The aim is to find the share of Ge replaced by Si that gives Pd2Ge (P-62m) a formation energy of -0.699 eV/atom, to within 0.008 eV/atom. Runs with PBEsol in GPAW 26.7.0 settle the question. Runs are available only at the following settings: 0, 33.3, 66.7 and 100 %.

A first run at 33.3 % yields -0.630 eV/atom. Too high so far. To find out which way to move, a second run is done at 66.7 %, with a result of -0.703 eV/atom. This meets the target: 66.7 %, with -0.703 eV/atom. An interpolation between the runs puts the point of exactly -0.699 eV/atom at about 64.9 %.